We sought the strain along the line at right angles to a shortest lattice vector under uniaxial stress at which the work function of ReWS4 (single layer) reaches 4.51 eV, within 0.01 eV, using LDA calculations in GPAW. Only the settings -2, -1, 0, +1 and +2 % are accessible in the present set of runs.

The first run, at +2 %, gives 4.68 eV. 0 % was tried next, because the first run, made at the end of the range of settings, gave a value that was too high and left candidates on one side only. It gave 4.59 eV. Linear estimation from the last two results places the target near -1.8 %, so we ran -2 %, which yields 4.51 eV. The result agrees with the target of 4.51 eV within the tolerance, so the search stopped here.